Problem: find the share of O replaced by S for which the lattice parameter c of SrNiO3 (P6_3/mmc) is 4.983 Å, within 0.050 Å. Method: calculations with r2SCAN, carried out in the unnamed plane-wave code. Runs are possible at 0, 33.3, 66.7, 83.3 and 100 % and at no other setting.

A first run is made at 100 %, and it gives 5.729 Å. Next comes 83.3 %, which gives 5.704 Å. It is chosen because the first run, made at the extreme setting, gave a value that was too high, so only settings on the opposite side are left to try. The last step went the right way but not far enough, so the next run is at 66.7 %, further on. It gives 5.673 Å. The result improved without reaching the target. Continuing in the same direction to 33.3 % yields 4.958 Å. Since this value lies within the tolerance, no further run is needed.

For reference, all runs from this solution are collected here in the order they were carried out.

```json
[
  {"share replaced (%)": 100, "c (Å)": 5.729},
  {"share replaced (%)": 83.3, "c (Å)": 5.704},
  {"share replaced (%)": 66.7, "c (Å)": 5.673},
  {"share replaced (%)": 33.3, "c (Å)": 4.958}
]
```